For Zr3HfN4 (C2/m), the question is which share of N replaced by C yields a lattice parameter c of 5.573 Å, within 0.002 Å. The answer is sought through PBEsol calculations performed with VASP. Calculations are available only at the following settings: 0, 6.25, 12.5 and 25 %.

Starting at 25 %, the value obtained is 5.601 Å. An extreme setting was used for the first run, and the resulting value exceeded the target. The remaining settings all lie on one side of it. Of these, 12.5 % came next and gave 5.583 Å. The straight line through the previous two results meets the target at about 5.6 %. Taking the nearest available setting, 6.25 %, the value obtained is 5.573 Å. With this result inside the tolerance, the search stops.